Question: which biaxial strain in the (010) plane brings the strain normal to the plane of Al2GaInN4 (Pm) to −0.64 %, within 0.20 %? We use PBEsol calculations in VASP 6.6.1 to find out. Pick the setting from this list: -2.4, -1.2, +1.2 and +2.4 %. Other values cannot be run.

First we calculate at −1.2 %. This gives 0.89 %. So far the result is too high. We use a known fact here: a crystal that is stretched in a plane usually gets thinner across it. This points to +2.4 %, which gives −1.45 %. From the last two runs, a straight line points to about +1.2 %. We use +1.2 %, the nearest available setting. The result is −0.78 %. This lies within the tolerance. The search took three runs.